Picking, from crystals of three elements, a crystal with a chosen Young's modulus

Using UPET and PET-MAD-S 1.6, the Young's modulus of 9 crystals of three elements is calculated candidate by candidate until one reaches 283.1 GPa within 10.0 GPa.

From earlier calculations we already have the volume per atom for every candidate:

```
candidate,structure,volume per atom (Å³)
HfSiGe,Fdd2,16.85
Si3Pb3N8,R-3m,11.69
Ag4AsCl,R-3m,20.18
Ga5GePb2,P3m1,24.91
HfGeN2,P4/mmm,11.62
Mg2CdAg3,P-3m1,18.19
NaAsF4,R-3m,12.60
Sc4GaN5,I4/m,10.98
MoGeS4,Imma,19.97
```

To guide the choice, we use a trend from earlier results for crystals of three elements: those with a larger volume per atom mostly have a lower Young's modulus.

1. To start, we take Ag4AsCl, which gives 19.7 GPa.
2. As the value falls short of the target, the next candidate should have a smaller volume per atom. This is Sc4GaN5, at 10.98 Å³, which gives 345.4 GPa.
3. The last two results, joined by a straight line, point to a volume per atom of about 12.74 Å³. Nearest among those left is NaAsF4 (12.60 Å³), which yields 53.4 GPa.
4. By a straight line through the two latest results, the target lies near a volume per atom of 11.33 Å³. Trying HfGeN2 (11.62 Å³) gives 284.5 GPa.

Since this crystal meets the target, the search is complete after four runs.